Mean nearest-neighbour distance of Li2TaNbO6 (R-3) as a function of pressure

This part of the data set records a search for the pressure that brings the mean nearest-neighbour distance of Li2TaNbO6 (R-3) to 1.958 Å, to within 0.003 Å, using calculations with PBEsol in VASP 6.6.1. Runs can be carried out at 0, 2, 4, 6 and 8 GPa and at no other settings.

The search begins at 0 GPa, where the result is 1.982 Å.

The value so far was too high, and since pressure usually brings the atoms closer together, the search moved to 2 GPa, which gave 1.973 Å.

According to a linear estimate based on the last two runs, the target is reached at about 5.3 GPa. The nearest available setting is 6 GPa, where the result is 1.943 Å.

Drawing a straight line through the two most recent results puts the target at about 4.0 GPa. The closest setting that can be used is 4 GPa, which gives 1.957 Å.

The result falls within the tolerance around the target 1.958 Å, which ended the search after four runs.